Locating a target minimum direct gap for Ta2O5 (C2/c) by scanning the biaxial strain in the (010) plane

We determine the biaxial strain in the (010) plane at which the minimum direct gap of Ta2O5 (C2/c) reaches 3.20 eV within 0.01 eV, using PBEsol calculations in Quantum ESPRESSO 7.5. The accessible settings are limited to 0, +0.75, +1.5 and +2.25 %.

Initially, at 0 %, the value is 3.35 eV. Starting from the outermost setting produced a result that was too high. This leaves one side of the range, and +0.75 % is tried next, giving 3.27 eV. Following a straight line through the latest pair of runs points to roughly +1.41 %. The calculation at +1.5 % returns 3.20 eV. Since this matches the target of 3.20 eV within the tolerance, no further runs are needed.